### Which of the crystals that contain magnesium has the wanted band gap

Among 10 crystals that contain magnesium, we search for a band gap of 0.736 eV, with a tolerance of 0.100 eV. The band gap is calculated for one candidate after another, with PBEsol in Quantum ESPRESSO.

Earlier calculations give the mean nearest-neighbour distance for each candidate. They are listed in the table below.

\begin{tabular}{lrr}
\hline
candidate & structure & mean nearest-neighbour distance (Å) \\
\hline
Mg2ZnCdO4 & R-3m & 2.15 \\
Mg2HgTe2Se & I-4m2 & 2.70 \\
MgGeO3 & Pnma & 1.92 \\
SrMg2P2 & P-3m1 & 2.69 \\
Mg2SeS & P4/mmm & 2.66 \\
MgSnO3 & I4/mcm & 2.08 \\
MgZn7O8 & Fm-3m & 2.12 \\
Ca2MgO3 & Immm & 2.24 \\
MgSiO3 & R-3c & 1.69 \\
MgSc2O4 & spinel & 2.05 \\
\hline
\end{tabular}

Among crystals that contain magnesium, a larger mean nearest-neighbour distance mostly goes with a smaller band gap. This is known from earlier results. It guided my choice.

1. The first candidate is MgSiO3. Its band gap comes out as 3.723 eV.
2. That value is too high. We move to a larger mean nearest-neighbour distance and take SrMg2P2, whose mean nearest-neighbour distance is 2.69 Å. The result is 1.330 eV.
3. This is too high. So we pick a crystal with a larger mean nearest-neighbour distance: Mg2HgTe2Se, with 2.70 Å. It gives 0.722 eV.

It meets the target within the tolerance. The search needed three runs to find this crystal.